### Matching a prescribed density of states near the Fermi level within crystals of space group P4/mmm

This section identifies which of 9 crystals of space group P4/mmm has a density of states near the Fermi level of 0.137 states/eV per atom, within 0.020 states/eV per atom. The density of states near the Fermi level is calculated for one candidate at a time with TPSS in VASP.

From earlier calculations, the candidates have the following values of mean nearest-neighbour distance.

\begin{tabular}{lr}
\hline
candidate & mean nearest-neighbour distance (Å) \\
\hline
HfTaGe2 & 2.643 \\
ZrHfC2 & 2.338 \\
TiTaC2 & 2.201 \\
Li5TiAs2N & 2.213 \\
TiTa & 2.778 \\
Li5HfAs2N & 2.251 \\
BaTaAsO2 & 2.371 \\
Li5ZrAs2N & 2.262 \\
Nb2SiN & 2.401 \\
\hline
\end{tabular}

Earlier results for crystals of space group P4/mmm show that those with a larger mean nearest-neighbour distance mostly have a higher density of states near the Fermi level. This trend guides the choice of candidates.

Calculated first, BaTaAsO2 has a density of states near the Fermi level of 0.191 states/eV per atom. As the result exceeds the target, the next candidate has a smaller mean nearest-neighbour distance. This is ZrHfC2, at 2.338 Å, which gives 0.140 states/eV per atom. With its result inside the tolerance, this crystal is the one sought, and no further candidates are examined.